## Searching among films with (11-20) faces for a crystal with a chosen surface energy

The aim is to find which of 12 films with (11-20) faces has a surface energy of 0.545 J/m², within 0.030 J/m², calculating one candidate at a time with r2SCAN in VASP. Earlier calculations already provide mean nearest-neighbour distance for all candidates, summarised in this table.

| candidate | crystal structure | film | mean nearest-neighbour distance (Å) |
|---|---|---|---|
| Sn3Te2Se(11-20) | P-3m1 | 4.4 Å | 2.850 |
| CsLiS(11-20) | P6_3/mmc | 6.4 Å | 2.639 |
| Ca2N(11-20) | R-3m | 8.9 Å | 2.287 |
| SiGe2C(11-20) | P3m1 | 5.3 Å | 2.052 |
| La2SO2(11-20) | P-3m1 | 8.0 Å | 2.423 |
| SrHfSb2(11-20) | R-3m | 8.4 Å | 2.928 |
| AlInAs2(11-20) | P3m1 | 16.6 Å | 2.492 |
| BaS(11-20) | NiAs type | 4.4 Å | 2.986 |
| BaAgAs(11-20) | P6_3/mmc | 4.6 Å | 2.778 |
| TaN(11-20) | WC type | 10.2 Å | 2.166 |
| AlGaIn3P5(11-20) | R3m | 6.1 Å | 2.412 |
| BaSrO2(11-20) | P-6m2 | 5.5 Å | 2.406 |

Guiding the choice is a rule from earlier results for films with (11-20) faces: as mean nearest-neighbour distance rises, surface energy mostly falls.

1. Starting with BaAgAs(11-20), the calculation gives 0.726 J/m².
2. Since the result is too high, SrHfSb2(11-20) is chosen next for its larger mean nearest-neighbour distance of 2.928 Å, and it gives 0.771 J/m².
3. Contrary to the rule of thumb, the value for SrHfSb2(11-20) lies further off, so mean nearest-neighbour distance does not settle everything. The search goes on from here. Since the result is too high, BaS(11-20) is chosen next for its larger mean nearest-neighbour distance of 2.986 Å, and it gives 0.540 J/m².

After three runs, BaS(11-20) gives 0.540 J/m², which is close enough to 0.545 J/m².